At which thickness of a film with (001) faces does the ionisation energy of Ag2SO4 (Fddd) come to 6.76 eV, within 0.02 eV? We answer this with LAK calculations in VASP. We take the crystal structures as relaxed with PBE and do not relax them again. Runs are available at 6.1, 9.2, 12.3 and 15.3 Å and at no other setting.

A first calculation at 15.3 Å gives 6.42 eV. Because the first run sits at an extreme setting and falls short of the target, every remaining candidate lies on one side of it. The next run uses 12.3 Å and yields 6.59 eV. Still short of the target, we push on in the same direction to 6.1 Å, which gives 6.77 eV. The result lies within the tolerance, which ends the search after three runs.